Among 10 crystals that contain gallium, a crystal with a formation energy of -0.4934 eV/atom, within 0.0700 eV/atom, was sought. Candidates were calculated one after another using PBE in ABINIT 10.8.3. The following values of mean nearest-neighbour distance, one per candidate, came from earlier calculations.

```
candidate,structure,mean nearest-neighbour distance (Å)
GaInSbAs,R3m,2.655
GaTlBi2,P4/mmm,3.420
AlGaPN,Pmm2,2.085
GaP,zinc blende,2.386
GaInAs2,P3m1,2.543
Cs2Ga2SO3,R-3m,2.326
AlGaIn2N4,Pm,1.983
Al3GaO6,R-3,1.880
YAl2GaN4,P-42m,1.987
LiGaO2,P4/mmm,1.922
```

In earlier results for crystals that contain gallium, a higher formation energy was mostly found where the mean nearest-neighbour distance was larger. This trend guided the search.

Starting with YAl2GaN4, the result was -1.0021 eV/atom. The result was below the target, so the next candidate had a larger mean nearest-neighbour distance. This was Cs2Ga2SO3 (2.326 Å), which gave -1.4881 eV/atom. Contrary to the rule of thumb, Cs2Ga2SO3 moved the result away from the target. This showed that mean nearest-neighbour distance alone did not decide the outcome, and the search went on. To bring the value up toward the target, GaInSbAs was taken next for its larger mean nearest-neighbour distance of 2.655 Å. The result was -0.1304 eV/atom. A straight line through the last two results gave about 2.567 Å for the mean nearest-neighbour distance at the target. The candidate left closest to this was GaInAs2, at 2.543 Å, and it gave -0.2567 eV/atom. A straight line through the last two results put the target at a mean nearest-neighbour distance of about 2.333 Å. Of the remaining candidates, GaP came nearest, with 2.386 Å, and it gave -0.4280 eV/atom. Its result lay close enough to the target of -0.4934 eV/atom, so this was the crystal that was looked for.